## La (P6_3/mmc): the pressure that gives a chosen density of states near the Fermi level

For La (P6_3/mmc), the pressure is sought at which the density of states near the Fermi level equals 1.577 states/eV per atom to within 0.004 states/eV per atom. The runs use PBE in VASP 6.6.1. Calculations can be done at 0, 0.5, 1 and 1.5 GPa and at no other setting.

Starting at 0 GPa, the result is 1.664 states/eV per atom. A value that is too high at the outermost setting leaves a single direction open. The search therefore continues with 1 GPa and obtains 1.608 states/eV per atom.

A straight line through the two latest results crosses the target near 1.55 GPa. The closest available setting is 1.5 GPa, and it yields 1.579 states/eV per atom. The result lies close enough to 1.577 states/eV per atom, so the search stops after three runs.